Finding the biaxial strain in the (001) plane that gives NbCoSn (half-Heusler) a chosen mean nearest-neighbour distance

The biaxial strain in the (001) plane is adjusted until the mean nearest-neighbour distance of NbCoSn (half-Heusler) lies within 0.0020 Å of 2.5749 Å. Each run uses PBE as implemented in Quantum ESPRESSO 7.5. Each calculation must use one of the settings -1.5, -0.75, 0, +0.75 and +1.5 %. Settings outside this list are not available.

Starting at 0 %, the calculation returns 2.5828 Å.

It is known that stretching a crystal usually moves its atoms apart. With the current value too high, this fixes the side on which the next setting lies. The run at -0.75 % gave 2.5740 Å. With this result, the target of 2.5749 Å is met within the tolerance. The search is complete.